For NiSi2 (fluorite), we look for the strain along [111] under uniaxial stress that brings the uniaxial stress to 4.0 GPa, allowing a tolerance of 0.4 GPa. Each run is a PBE calculation in VASP. The settings open to us are limited to -2, -1, +1 and +2 %, so only these can be considered.

At −1 %, the first calculation yields −2.0 GPa. The result is too low. Physics helps with the next choice here: more stretching needs more tensile stress. Following this, we move to +1 %, which gives 1.9 GPa.

If we draw a straight line through the last two results, it meets the target near +2.1 %. We therefore run at +2 %, the closest available setting, and obtain 3.8 GPa. With this, the target of 4.0 GPa is met within the tolerance, and we stop.